Finding the share of Sc replaced by Y at which Sc3AlInN5 (Imm2) has a desired density

Using SevenNet with SevenNet-l3i5, we searched for the share of Sc replaced by Y that brought the density of Sc3AlInN5 (Imm2) to 5.7 g/cm³, within a tolerance of 0.1 g/cm³. Only the settings 0, 33.3, 66.7 and 100 % were available for the calculations.

A first calculation was performed at 0 % and yielded 5.1 g/cm³. With the first result too low at an end of the available range, all remaining candidates lay on a single side. 66.7 % was tried next and gave 5.7 g/cm³. This result, 5.7 g/cm³ at 66.7 %, satisfied the target of 5.7 g/cm³, and the search ended after two runs.